# Which of the crystals of the WC type reaches the wanted lattice parameter c

This search goes through 14 crystals of the WC type until one reaches a lattice parameter c of 4.8522 Å within 0.0800 Å. Calculations use PBEsol in GPAW, one candidate at a time. Known values of the mean atomic mass for the candidates:

| candidate | mean atomic mass (u) |
|---|---|
| ZnHg | 133 |
| TiTa | 114 |
| CuPt | 129 |
| TaC | 96 |
| TaCu | 122 |
| AuPt | 196 |
| TiS | 40 |
| ZrS | 62 |
| CoAg | 83 |
| LiIr | 100 |
| InCu | 89 |
| AgPt | 151 |
| NbCo | 76 |
| HfN | 96 |

For crystals of the WC type, earlier results link a higher mean atomic mass to a larger lattice parameter c in most cases. This trend guides which candidate is tried next. We start with TaCu. Its lattice parameter c comes out as 4.5539 Å. The result is below the target. We move to a higher mean atomic mass and try ZnHg (133 u), which gives 4.2020 Å. This runs against the rule of thumb. The result for ZnHg lies further from the target, so the mean atomic mass does not tell the whole story. Since the value is too low, we choose AgPt, whose mean atomic mass is higher at 151 u. The result is 4.7489 Å. Below the target, so the search turns to a higher mean atomic mass. AuPt, at 196 u, yields 4.7780 Å. The search therefore ends here, with this crystal as the one sought.